Band gap of CsPbF3 (cubic perovskite) as a function of biaxial strain in the (001) plane

Calculations with rSCAN in VASP 6.6.1 were used to find the biaxial strain in the (001) plane giving CsPbF3 (cubic perovskite) a band gap of 3.40 eV, within 0.01 eV. The crystal structures had been relaxed with PBE beforehand. Only the settings -1.5, -0.75, 0, +0.75 and +1.5 % were available for the runs.

The first run, at -0.75 %, gave 3.27 eV. The value was too low. With only one run, the direction was unknown, so a second run followed at +0.75 %, giving 3.38 eV. The right way, but not far enough: a run at +1.5 %, further along, gave 3.40 eV. That met the target of 3.40 eV within the tolerance, so the search stopped.